### Setting the mean nearest-neighbour distance of NbB2 (P6/mmm) by biaxial strain in the (0001) plane

At which biaxial strain in the (0001) plane does the mean nearest-neighbour distance of NbB2 (P6/mmm) reach 2.0458 Å, within 0.0030 Å? optB88-vdW calculations in CP2K answer this. Only the settings -2.4, -1.2, 0, +1.2 and +2.4 % can be computed.

The search starts at 0 %, which gives 2.0163 Å. The current value is too low, and stretching a crystal usually moves its atoms apart. This points to +1.2 % as the next setting. It gives 2.0319 Å. The linear estimate from the last two runs is about +2.3 %. The closest setting available is +2.4 %, which gives 2.0479 Å. This is within the tolerance, so the search ends.